### ZrTiSnPb3O9 (Cm): finding the biaxial strain in the (010) plane that gives the wanted volume per atom

At which biaxial strain in the (010) plane does the volume per atom of ZrTiSnPb3O9 (Cm) reach 13.639 Å³, within 0.010 Å³? I answered this with r2SCAN calculations in VASP. The only settings available for runs are -1.5, -1, -0.5 and 0 %.

I began with 0 % and got 13.727 Å³. The result so far is too high. Since stretching a crystal usually gives it more volume, I moved to −0.5 %, which gives 13.634 Å³. This lies within the tolerance, which ends the search after two runs.